**Volume per atom of SrTiO3 (P6_3/mmc) as a function of biaxial strain in the (0001) plane**

At which biaxial strain in the (0001) plane does the volume per atom of SrTiO3 (P6_3/mmc) reach 12.37 Å³, within 0.03 Å³? We answer this with PET-OMAD-S calculations in UPET. The accessible settings are restricted to 0, +1.2, +2.4 and +3.6 %.

The run at 0 % returns 12.16 Å³. The value is too low. Since stretching a crystal usually gives it more volume, the next setting is +2.4 %, which gives 12.58 Å³. The last two results, joined by a straight line, meet the target near +1.2 %. At +1.2 %, the closest available setting, the value is 12.37 Å³. This is within tolerance, and the search ends.